### Searching among antimony-doped crystals for a prescribed maximum gap near the Fermi level

Among 13 antimony-doped crystals, we seek one whose maximum gap near the Fermi level is 1.49 eV within 0.09 eV, calculating candidates one by one with PBEsol in the unnamed code. Previous calculations provide the distance to the site's neighbours for all of the candidates. These values are given below.

| candidate | crystal structure | defect | mean distance to neighbours (Å) |
|---|---|---|---|
| Li3Bi | Fm-3m | Sb-doped, cell of 32 atoms | 2.840 |
| AlN | wurtzite | Sb-doped, cell of 72 atoms | 2.235 |
| Cd3Hg2SeS4 | I-4m2 | Sb-doped, cell of 30 atoms | 2.649 |
| Ca2SiO4 | I4/mmm | Sb-doped, cell of 35 atoms | 2.035 |
| SrSiO3 | C2/c | Sb-doped, cell of 30 atoms | 1.971 |
| CuPN2 | I-42d | Sb-doped, cell of 40 atoms | 1.974 |
| MgSnO3 | R-3 | Sb-doped, cell of 40 atoms | 2.272 |
| HfSn3O8 | C222 | Sb-doped, cell of 48 atoms | 2.059 |
| CdAg2SiS4 | Pmn2_1 | Sb-doped, cell of 32 atoms | 2.499 |
| NaCrSe2 | R-3m | Sb-doped, cell of 28 atoms | 2.663 |
| CdCu2SiTe4 | I-42m | Sb-doped, cell of 32 atoms | 2.587 |
| Mg2PN3 | Cmc2_1 | Sb-doped, cell of 72 atoms | 1.949 |
| Al5In3P8 | Cm | Sb-doped, cell of 32 atoms | 2.614 |

The choice is guided by earlier results for antimony-doped crystals, in which the maximum gap near the Fermi level is mostly smaller where the distance to the site's neighbours is larger. Starting with Sb-doped Li3Bi, one obtains a maximum gap near the Fermi level of 0.38 eV. The value lies below the target, and Sb-doped CdAg2SiS4, whose distance to the site's neighbours of 2.499 Å is smaller, is tried next. The result is 0.66 eV. As the result falls short of the target, the next candidate should have a smaller distance to the site's neighbours. Sb-doped MgSnO3, with 2.272 Å, yields 1.35 eV. On a linear estimate from the last two results, the target corresponds to a distance to the site's neighbours of roughly 2.226 Å. The closest remaining candidate is Sb-doped AlN, at 2.235 Å, which yields 2.07 eV. No crystal meeting the target of 1.49 eV was found. On the basis of the results and of the rule by which candidates were chosen, its distance to the site's neighbours ought to lie between 2.235 Å and 2.272 Å. None of the untried candidates falls there, and the closest result, that of Sb-doped MgSnO3, was 1.35 eV.